Our goal is a crystal with a minimum direct gap of 1.0 eV, within 0.1 eV, among 9 crystals of space group P-42m that contain oxygen. With PBE in GPAW, we calculate one candidate at a time until we find one. For every candidate the volume per atom is known from earlier calculations, and the table below summarises these values.

```
candidate  volume per atom (Å³)
Zr2HfTiO8                 11.01
Zr2HfGeO8                 10.97
ZrHf3O8                   11.35
Zr3HfO8                   11.41
ZrHf2TiO8                 11.00
MgZn2GeO4                 13.26
CaMgZn2O4                 13.51
MgZn2SnO4                 13.96
MgZn2CdO4                 13.31
```

Among crystals of space group P-42m that contain oxygen, earlier results show that the minimum direct gap is mostly smaller when the volume per atom is larger, which gives us a sensible order in which to test the candidates.

We begin the search with ZrHf3O8, obtaining a minimum direct gap of 4.5 eV. Too high. A crystal with a larger volume per atom should bring us closer, so we try MgZn2SnO4 with 13.96 Å³, which gives 1.0 eV. This crystal is therefore the one we were looking for, and the search ends here.